Selecting from films with (001) faces that contain zinc by surface energy

The task is to find which of 9 films with (001) faces that contain zinc has a surface energy of 0.53 J/m², within 0.02 J/m². The surface energy is calculated for one candidate at a time, with PBE in GPAW.

Each candidate has already had its mean nearest-neighbour distance calculated, and these earlier results are summarised below.

| candidate | crystal structure | film | mean nearest-neighbour distance (Å) |
|---|---|---|---|
| ZnAs(001) | Pbca | 11.5 Å | 2.45 |
| ZnSnO3(001) | C2/m | 18.0 Å | 1.97 |
| ZnWO4(001) | P2/c | 7.5 Å | 1.84 |
| ZnBi(001) | Pbca | 12.7 Å | 2.69 |
| ZnO(001) | rock salt | 4.3 Å | 2.13 |
| MgZn(001) | C2/m | 18.4 Å | 2.78 |
| BaZn2(001) | Imma | 4.1 Å | 2.86 |
| ZnP2O6(001) | C2/c | 7.1 Å | 1.58 |
| Mg2ZnO3(001) | Immm | 18.1 Å | 2.09 |

For films with (001) faces that contain zinc, earlier results indicate that the mean nearest-neighbour distance and the surface energy mostly move in opposite directions, with a larger mean nearest-neighbour distance going with a lower surface energy. We let this guide the search.

1. The first candidate is ZnSnO3(001), whose surface energy comes out at 0.58 J/m².
2. The result is too high, so we pick Mg2ZnO3(001), which has a larger mean nearest-neighbour distance of 2.09 Å. Its calculation gives 2.00 J/m².
3. The result for Mg2ZnO3(001) moved away from the target, against the rule of thumb, so the mean nearest-neighbour distance is not all that counts. The search continues nonetheless. Since the result is above the target, we turn to a crystal with a larger mean nearest-neighbour distance, namely MgZn(001) (2.78 Å). It gives 0.73 J/m².
4. The value is too high. A larger mean nearest-neighbour distance should help, so we take BaZn2(001), whose mean nearest-neighbour distance is 2.86 Å, and obtain 0.54 J/m².

The search is thus finished after four runs, since this crystal is the one we set out to find.